## Selecting from crystals that contain tantalum by elastic constant C33

This entry records a search among 10 crystals that contain tantalum for one with an elastic constant C33 of 247.79 GPa, within 20.00 GPa. Candidates are calculated one after another with PET-OMAD-S, using UPET. Each candidate's formation energy is already known from earlier work and is given in the table below.

```
candidate          formation energy (eV/atom)
TaWMoP3 (P3m1)                         −0.750
Ta2Al5Pt (P4/mmm)                      −0.312
TaNbIr6 (P-6m2)                        −0.659
Ta2NbC3 (I4/mmm)                       −0.672
TaWGe (P3m1)                            0.257
Ta3MoN4 (P-6m2)                        −1.176
TaNbAl10 (R-3)                         −0.212
TaWCN (P31m)                           −0.685
TaVMoC2 (R3m)                          −0.467
TiTaCu2 (P-6m2)                         0.172
```

In earlier results for crystals that contain tantalum, those with a higher formation energy have mostly had a lower elastic constant C33. This trend, which holds for crystals that contain tantalum, is used to guide the choice.

The first calculation, for Ta3MoN4, gives an elastic constant C33 of 683.15 GPa. The value is above the target. The next candidate has a higher formation energy: TaNbAl10, at −0.212 eV/atom, which gives 237.54 GPa. This is the crystal that matches 247.79 GPa, so the search finishes here.